**Finding the biaxial strain in the (100) plane that gives FeNi (P4/mmm) a chosen maximum zone-centre phonon frequency without LO shift**

Which biaxial strain in the (100) plane brings the maximum zone-centre phonon frequency without LO shift of FeNi (P4/mmm) to 283.7 cm⁻¹, give or take 2.0 cm⁻¹? Runs with PBEsol in VASP settle it. The available runs cover -1.5, 0, +1.5 and +3 % and nothing in between.

A first run at 0 % returns 300.0 cm⁻¹. The result lies above the target, and one run cannot tell whether to raise or lower the setting. A second run at −1.5 % probes this and gives 315.8 cm⁻¹. A straight line through the last two runs reaches the target at about +1.5 %. The nearest available setting is +1.5 %, which gives 283.5 cm⁻¹. With the target reached within the tolerance, no further runs are needed. In total the search took three runs.